### Screening crystals that contain oxygen for a prescribed mean nearest-neighbour distance

A crystal with a mean nearest-neighbour distance of 1.8232 Å, within 0.0200 Å, is sought among 13 crystals that contain oxygen. One candidate at a time is calculated with MACE-MPA-0 in MACE 0.3.16. For all candidates, the mean atomic mass is known in advance, as listed below.

```
candidate	mean atomic mass (u)
Mg2SiH2O5 (Imm2)	16
Li8HfO6 (R-3)	22
Sr2TaBiO6 (I4/m)	66
Mg3Zn2HgO6 (C2)	42
TiGe3O8 (P3m1)	33
MgCoO2 (Pmn2_1)	29
LuSc2TaO7 (C222_1)	51
Hf2VIrO8 (Cmm2)	61
LaTiSeO2 (P4/mmm)	60
HfSi2GeO8 (C222)	36
BaCaHfTiO6 (I-4)	50
BaCaYNbO6 (F-43m)	46
Sr2NbRuO6 (C2/m)	47
```

Earlier results are available for crystals that contain oxygen. They show that the mean nearest-neighbour distance mostly rises with the mean atomic mass, so a higher mean atomic mass points to a larger mean nearest-neighbour distance. This guides the selection. For TiGe3O8, the first candidate, the mean nearest-neighbour distance is 1.7441 Å. Too low a result calls for a higher mean atomic mass. The candidate HfSi2GeO8, at 36 u, gives 1.8309 Å. This crystal is the one that was sought. Its value matches the target of 1.8232 Å within the tolerance.